The question is at which strain along [100] under uniaxial stress the uniaxial stress of Pt2Sn2SeS7 (Cm) reaches 0.555 GPa, within 0.060 GPa. Calculations with r2SCAN+D3(BJ) in VASP 6.6.1 are used to answer it. Only the settings -3, -1.5, +1.5 and +3 % were available for the calculations.

The first run, at +1.5 %, gave 0.283 GPa. Since the value so far is too low and more stretching needs more tensile stress, the search continued with +3 %. This run gave 0.535 GPa. This result falls within the accepted tolerance around the target of 0.555 GPa. No further setting was tested.